This search targets a minimum direct gap of 0.327 eV (within 0.020 eV) for InN (wurtzite), varying the thickness of a film with (10-10) faces. All runs use PBEsol in VASP. Runs can be performed at 6.1, 9.2, 12.3 and 15.3 Å, but not at any intermediate setting.

At 12.3 Å, the first result is 0.212 eV. That is below the target. A second run, at 6.1 Å, gives 0.617 eV and shows the direction. The target lies between the results at 6.1 Å and 12.3 Å, so we try 9.2 Å in between, which gives 0.335 eV. That result meets the target of 0.327 eV within the tolerance, and we stop after three runs.

The runs are gathered in the table that follows, in the order they were performed.

| thickness (Å) | minimum direct gap (eV) |
|---|---|
| 12.3 | 0.212 |
| 6.1 | 0.617 |
| 9.2 | 0.335 |